Density of Te (P3_221) as a function of biaxial strain in the (11-20) plane

At which biaxial strain in the (11-20) plane does the density of Te (P3_221) come to 6.531 g/cm³, within a tolerance of 0.020 g/cm³? This is established through calculations with PBE+D3(BJ) using GPAW. Only the settings -2, -1, 0, +1 and +2 % are accessible to calculation.

A first calculation is carried out at 0 % and returns 6.678 g/cm³. It is known that stretching a crystal usually lowers its density. As the value at this stage is too high, the search proceeds to +1 %, which gives 6.601 g/cm³. A linear estimate based on the last two results places the target near +1.9 %. The run is therefore made at +2 %, the closest available setting, and yields 6.522 g/cm³. The run at +2 %, giving 6.522 g/cm³, satisfies the target of 6.531 g/cm³ after three runs.